Searching crystals that contain lanthanum for a target bulk modulus

Target: a bulk modulus of 134.3 GPa, within 6.0 GPa. Candidates: 8 crystals that contain lanthanum. I calculate them one by one with r2SCAN+rVV10, in the unnamed plane-wave code. Known formation energies of the candidates, from earlier calculations:

```
candidate  structure  formation energy (eV/atom)
LaBiTe2O      P4/nmm                       -1.74
Ba2LaNbO6       C2/m                       -3.36
LaYI2O2         Imma                       -3.20
LaYGeI2         P2/m                       -1.63
La2Zr2O7       Fd-3m                       -3.86
La2MnCdO6        R-3                       -2.85
LaLuZr2O7       Imma                       -3.81
LaBiI2O2        P4mm                       -2.22
```

Previous results for crystals that contain lanthanum link formation energy and bulk modulus. Those with a higher formation energy mostly have a lower bulk modulus, and I choose on that basis.

1. I begin with La2Zr2O7 and get a bulk modulus of 173.5 GPa.
2. Too high. Moving to a higher formation energy, the next choice is Ba2LaNbO6 (-3.36 eV/atom), which yields 133.1 GPa.

This is the crystal I was looking for.